**Searching crystals of space group P-6m2 that contain carbon for a target mean nearest-neighbour distance**

Among 13 crystals of space group P-6m2 that contain carbon, we look for one with a mean nearest-neighbour distance of 2.2379 Å within 0.0100 Å. PET-OMat-S calculations in UPET 0.3.1 handle one candidate after the other. The following table gives the known mean atomic mass for all candidates.

| candidate | mean atomic mass (u) |
|---|---|
| Ti4ZnGeC2 | 44 |
| Li6SeC | 17 |
| HfTiAl3C4 | 39 |
| Hf6AlSiC4 | 98 |
| TiMoC2 | 42 |
| CoBC | 27 |
| MgSc2C2 | 28 |
| Ta6VSiC4 | 101 |
| Ti4ZnPbC2 | 61 |
| Zr6AlSiC4 | 54 |
| TiWCS | 69 |
| NbCrAlC | 46 |
| Ti6AlSiC4 | 33 |

This trend holds for crystals of space group P-6m2 that contain carbon in earlier results: as the mean atomic mass gets higher, the mean nearest-neighbour distance mostly gets larger. It guides which candidate comes next.

1. The search begins with Ti6AlSiC4, which gives 2.2234 Å.
2. That is too low, so the next candidate has a higher mean atomic mass: HfTiAl3C4, at 39 u. It gives 2.0753 Å.
3. Against the rule of thumb, HfTiAl3C4 lands further from the target. The mean atomic mass alone does not decide the outcome. Since the value is too low, we move to a higher mean atomic mass and calculate TiWCS (69 u), which yields 2.2452 Å.

The result falls within the tolerance of the target, so this crystal is the one sought, found after three runs.